# Finding the pressure at which Cs2CaSnBr6 (P4/mmm) reaches a target volume per atom

This search varies the pressure for Cs2CaSnBr6 (P4/mmm) until its volume per atom comes within 0.20 Å³ of 38.98 Å³. Each run uses PBE in Quantum ESPRESSO. Runs are possible only at 0, 0.5, 1 and 2 GPa.

The first try uses 0 GPa and yields 39.95 Å³.

The current result is too high. It is known that pressure lowers the volume per atom. This points to 0.5 GPa, which gives 38.99 Å³. This lies within the tolerance, so the search ends after two runs.